**Target volume per atom for KNaNiF4 (I4mm): scan of strain along [110] under uniaxial stress**

The volume per atom of KNaNiF4 (I4mm) is to reach 14.176 Å³ within 0.010 Å³. The strain along [110] under uniaxial stress needed is found by calculations with PET-OMat-S+D3(BJ) in UPET 0.3.1. Only the settings -2, -1, 0, +1 and +2 % are available for runs.

First run at 0 % gives 14.122 Å³.

The result is too low, and stretching a crystal usually gives it more volume. The search therefore continues with +1 %, giving 14.173 Å³. That matches 14.176 Å³ within tolerance, and the search stops here, after two runs.